Which of 12 crystals that contain tin has a maximum atomic spin moment of 1.8 μB, within 0.2 μB? We calculate the maximum atomic spin moment one candidate at a time with PBE+U in VASP.

For each candidate, the table gives the volume per atom known from earlier calculations.

| candidate | structure | volume per atom (Å³) |
|---|---|---|
| GdCo4Ge2Sn4 | Fmm2 | 17.94 |
| Gd3CuSnS7 | P6_3 | 22.12 |
| Sr11Eu3Sn3As12 | R3 | 30.11 |
| LiMnSnO4 | Imma | 12.01 |
| RbFeSn3O8 | Cm | 13.96 |
| Li8Eu7Sn10 | Cmmm | 27.12 |
| NiSnBO4 | Cmce | 11.52 |
| K2Fe3SnF12 | C2/m | 17.43 |
| La3CoSnO8 | Cmcm | 15.18 |
| MnSnO3 | R-3 | 12.53 |
| V2SnO5 | Cmc2_1 | 11.40 |
| Rb2MnSn2O6 | C222_1 | 20.48 |

Earlier results on crystals that contain tin guide the search. In that group, crystals whose volume per atom is larger mostly have a larger maximum atomic spin moment. The first candidate is Gd3CuSnS7, and its maximum atomic spin moment comes out as 6.9 μB. The result exceeds the target. Next comes V2SnO5, whose volume per atom is smaller at 11.40 Å³, and it yields 1.9 μB. With this the target 1.8 μB is reached, and this crystal is our answer. The search uses two runs.